The aim is a crystal among 13 crystals of 5 elements whose effective electron mass is 0.17 mₑ, within 0.03 mₑ. The effective electron mass is obtained with PBEsol in the unnamed plane-wave code for one candidate after another. Earlier calculations provide the minimum direct gap of all candidates. They are listed here.

| candidate | structure | minimum direct gap (eV) |
|---|---|---|
| Sr2CaGa3Ge3H3 | R3 | 0.571 |
| CsLiTaNbO6 | R3m | 2.802 |
| ZrHfGeSnO8 | I-4 | 3.538 |
| Sr2Li2SeSF2 | P4mm | 3.252 |
| SrCaTiPbO6 | I-4 | 1.817 |
| SiGeSnCO8 | Imm2 | 2.085 |
| LaYSiGeO7 | P1 | 4.335 |
| Li2MgSiSe3S | Cm | 2.510 |
| ScAlCu2SeS3 | P1 | 1.605 |
| BaLiAgGeSe4 | I-4 | 0.605 |
| ZnCuAgGeS4 | I-4 | 0.308 |
| Li4Zn2SiGeO8 | Pm | 3.492 |
| Sr3TaAl3Si2O14 | P321 | 4.702 |

Earlier data on crystals of 5 elements show that the effective electron mass is mostly larger where the minimum direct gap is larger. This holds for crystals of 5 elements and directs the search.

CsLiTaNbO6 comes first and gives an effective electron mass of 1.03 mₑ.

With the value too high, the next candidate is ZnCuAgGeS4, with a smaller minimum direct gap (0.308 eV). It yields 0.09 mₑ.

By a straight line through the two latest results, the target lies near a minimum direct gap of 0.520 eV. The nearest remaining candidate is Sr2CaGa3Ge3H3, with 0.571 eV, which gives 0.26 mₑ.

Closest result: ZnCuAgGeS4, with 0.09 mₑ. According to the results and the search rule, the wanted minimum direct gap lies between 0.308 eV and 0.571 eV. None of the untried candidates has a value there.